Finding the biaxial strain in the (0001) plane that gives AlInO3 (R3) the wanted minimum direct gap

Using PBEsol in VASP, we look for the biaxial strain in the (0001) plane at which the minimum direct gap of AlInO3 (R3) equals 2.405 eV to within 0.020 eV. Keep in mind that calculations are available only at 0, +0.75, +1.5 and +2.25 %, so the answer has to be one of these settings.

Starting at 0 %, we find 2.546 eV. Result of the first run, at an extreme setting: too high. Settings on one side are therefore excluded, and +1.5 % is run next. It gives 2.275 eV.

A linear estimate from the last two points puts the target near +0.78 %. We take the closest setting, +0.75 %, and obtain 2.416 eV. This is within the tolerance, so the search stops here.